To establish the shear strain between [0001] and [11-20] that gives Ti (hcp) a mean nearest-neighbour distance of 2.84 Å (tolerance 0.01 Å), a series of rSCAN calculations was performed with VASP. Runs are available at 0, +2.25, +4.5 and +6.75 % and at no other settings.

We began at +4.5 %, which yielded 2.81 Å. The result lies below the target. To establish the trend, a second point was calculated at +6.75 %, giving 2.79 Å.

This moved away from the target. We therefore turned to the opposite side and calculated at +2.25 %, obtaining 2.84 Å. The result is within the tolerance, and no further runs were needed. In total the search took three runs.